Calculations with r2SCAN+D3(BJ) in GPAW are used to find at which pressure the lattice parameter c of GaBiTeSe2 (P3m1) comes to 28.703 Å, within 0.030 Å. Runs could be performed at 0, 0.5, 1 and 1.5 GPa and at no other settings.

At 0 GPa, the first run yields 28.975 Å. Here the value was too high, and pressure usually shortens the lattice parameters. The next setting chosen on that basis was 1 GPa, giving 28.488 Å.

Drawing a straight line through the last two results puts the target near 0.56 GPa, so the next run is at 0.5 GPa, the closest setting available. It gives 28.710 Å. The result falls within the tolerance, which concluded the search.

In the table that follows, the runs discussed above are given in chronological order.

| pressure (GPa) | c (Å) |
|---|---|
| 0 | 28.975 |
| 1 | 28.488 |
| 0.5 | 28.710 |